Strain along [001] under uniaxial stress as a control on the uniaxial stress of GeSn3Pb4 (P2)

At which strain along [001] under uniaxial stress does the uniaxial stress of GeSn3Pb4 (P2) come to −0.65 GPa, within 0.06 GPa? We answer this with r2SCAN calculations in VASP 6.6.1. Runs are available at -2, -1, +1 and +2 % and at no other setting.

Our first run uses +2 % and returns 0.67 GPa. It is known that more stretching needs more tensile stress. As the present result is too high, the search continues with +1 % and finds 0.33 GPa. Drawing a straight line through the last two results places the target near −1.9 %. We take −2 %, the nearest setting we can use, and obtain −0.61 GPa. The value is close enough to the target, so the search concludes after three runs.